At what pressure does Cd5SeS4 (R3m) have a mean nearest-neighbour distance of 2.5235 Å, within 0.0040 Å? Calculations with PBE in VASP answer this. Runs exist for 0, 2, 4 and 6 GPa only.

A first calculation at 0 GPa returns 2.5778 Å. The value so far is too high. Since pressure usually brings the atoms closer together, the next setting is 4 GPa, on the side this points to. It gives 2.5231 Å. That result meets the target of 2.5235 Å within the tolerance, so no further runs are needed.